Locating a crystal with a given formation energy among crystals of space group Amm2 that contain germanium

Here, 12 crystals of space group Amm2 that contain germanium are candidates. One of them should have a formation energy of −0.7992 eV/atom, within 0.0300 eV/atom. The candidates are calculated one by one with PBEsol, using VASP 6.6.1.

Earlier calculations give the following values of volume per atom for the candidates.

| candidate | volume per atom (Å³) |
|---|---|
| PdRu5SiGe2 | 13.963 |
| ZrHfCo4Si3Ge | 13.308 |
| CdAu2GeS4 | 22.390 |
| ZrTa5NiGe2 | 16.639 |
| Si4Ge3C | 18.093 |
| Si3Ge3SnC | 18.403 |
| Ti2Si3Ge | 14.387 |
| Ge2Pb4TeSe4S | 27.111 |
| La2Zn6GeSn2 | 20.370 |
| CdAu2GeSe4 | 25.810 |
| Ti2TaNi2PdGe3 | 14.202 |
| V2Si3Ge | 12.952 |

Earlier results for crystals of space group Amm2 that contain germanium show that those with a larger volume per atom mostly have a higher formation energy. This is used to guide the choice. The first candidate is CdAu2GeS4. Its formation energy comes out as −0.1273 eV/atom. Too high a value is found. Next comes ZrHfCo4Si3Ge, whose volume per atom is smaller, at 13.308 Å³. The result is −0.7808 eV/atom. The crystal sought has therefore been found.